Adjusting biaxial strain in the (0001) plane to reach a set volume per atom for V3Pb (P6_3/mmc)

Task: find the biaxial strain in the (0001) plane at which the volume per atom of V3Pb (P6_3/mmc) reaches 15.948 Å³, within 0.020 Å³. Calculations use r2SCAN in VASP. No settings other than -1, -0.5, 0, +0.5 and +1 % can be run.

A first run at -0.5 % gives a value of 15.987 Å³.

Status: the value is too high. It is known that stretching a crystal usually gives it more volume. Setting -1 % lies on the side this indicates, and its result is 15.886 Å³.

Neither -1 % nor -0.5 % gives a result within tolerance, although the target of 15.948 Å³ lies between them and no setting exists in between. The better of the two is -0.5 %, at 15.987 Å³. A linear estimate places the target at approximately -0.69 %.